### Which of the crystals of space group I-4m2 that contain carbon has the wanted lattice parameter a

We search 12 crystals of space group I-4m2 that contain carbon for a lattice parameter a of 3.145 Å, within 0.030 Å. Candidates are calculated one by one with PBE in CP2K 2026.2. We already have the mean atomic mass for all candidates. The table lists it.

| candidate | mean atomic mass (u) |
|---|---|
| HfSi4Ge2C3 | 47 |
| TiSi2C3 | 23 |
| Si4PbC5 | 38 |
| Si4Ge2SnC3 | 41 |
| GePb3C2 | 120 |
| Zr2Ge2SnC | 76 |
| HfSi4C5 | 35 |
| Si4SnC5 | 29 |
| Si5Ge2C3 | 32 |
| Si4GeC5 | 25 |
| Si3GeC2 | 30 |
| Si4Ge2PbC3 | 50 |

Earlier results on crystals of space group I-4m2 that contain carbon show mean atomic mass and lattice parameter a rising together in most cases. So a higher mean atomic mass points to a larger lattice parameter a.

The first calculation, for Zr2Ge2SnC, gives a lattice parameter a of 4.031 Å. The value is too high. Next comes TiSi2C3, whose mean atomic mass is lower, at 23 u. It gives 3.163 Å. That matches the target of 3.145 Å. The search ends here.